Which of 8 crystals of space group P4/mmm has a shear modulus of 33 GPa, within 3 GPa? We answer this one candidate at a time. Each calculation uses PBEsol in the unnamed code. Earlier calculations give the volume per atom of each candidate. The table lists these values.

```json
[
  {"candidate": "Al3CuRu2", "volume per atom (Å³)": 13.119},
  {"candidate": "BaSrHfTiO6", "volume per atom (Å³)": 13.114},
  {"candidate": "NbRu", "volume per atom (Å³)": 15.477},
  {"candidate": "Al8NiCuMo2", "volume per atom (Å³)": 17.137},
  {"candidate": "Cd2SeS", "volume per atom (Å³)": 20.990},
  {"candidate": "CaPb3Se2S2", "volume per atom (Å³)": 26.386},
  {"candidate": "Cs2AuPCl6", "volume per atom (Å³)": 26.519},
  {"candidate": "AgAu2Sn", "volume per atom (Å³)": 18.700}
]
```

We limit the rule to crystals of space group P4/mmm. For these, earlier results show that a larger volume per atom mostly means a lower shear modulus. The next candidate is chosen accordingly.

First candidate: BaSrHfTiO6, with a shear modulus of 108 GPa. The result lies above the target. So we move to a larger volume per atom. Cs2AuPCl6, with 26.519 Å³, gives 14 GPa. Too low. The next candidate needs a smaller volume per atom. We take CaPb3Se2S2, at 26.386 Å³. The result is 31 GPa. The result meets 33 GPa. So this crystal is the answer.